### The formation energy of crystals that contain titanium: a search for a target value

The task is to find, among 12 crystals that contain titanium, one whose formation energy equals -0.685 eV/atom within 0.100 eV/atom. Calculations with PBE in SIESTA are done one candidate at a time. For each candidate, the volume per atom has already been calculated. We collect these values here.

| candidate | structure | volume per atom (Å³) |
|---|---|---|
| Ti7NiSi8 | Pm | 14.7 |
| TiNbMo2 | Heusler | 16.4 |
| BaHfTiSnO6 | F-43m | 13.6 |
| TiRu2W | P4/mmm | 14.9 |
| Ti2Mo2C3 | R3m | 11.5 |
| HfTiBC | Pmc2_1 | 11.3 |
| YTiCoNi | Pmc2_1 | 16.8 |
| TiGaO3 | cubic perovskite | 11.7 |
| TiV3O8 | Immm | 10.2 |
| ZrTi3N4 | Imma | 10.4 |
| TiTa2MoO8 | Imm2 | 11.7 |
| TiAl6W | P4/mmm | 15.5 |

We draw on earlier results for crystals that contain titanium. In these, a larger volume per atom usually comes with a higher formation energy. The search is guided accordingly.

The search starts with ZrTi3N4, which gives -1.909 eV/atom. This is too low. The next candidate should have a larger volume per atom. We take BaHfTiSnO6, with a volume per atom of 13.6 Å³. It gives -2.840 eV/atom. The result for BaHfTiSnO6 moved away from the target, against the rule of thumb. The volume per atom is not all that counts. The search continues. Since the value is below the target, the search moves to a larger volume per atom. YTiCoNi, at 16.8 Å³, yields -0.180 eV/atom. A linear estimate from the last two results points to a volume per atom near 16.2 Å³. The closest candidate left is TiNbMo2, with 16.4 Å³. Its value is -0.097 eV/atom. This result for TiNbMo2 runs against the rule of thumb. Other factors besides the volume per atom play a part. The search proceeds. Since the last result exceeded the target, TiRu2W was tried next, as its volume per atom of 14.9 Å³ was smaller. It gave -0.282 eV/atom. The result lies above the target. We therefore turn to a crystal with a smaller volume per atom: Ti7NiSi8, at 14.7 Å³. Its value is -0.651 eV/atom. For Ti7NiSi8, the result of -0.651 eV/atom is acceptable. The search is complete.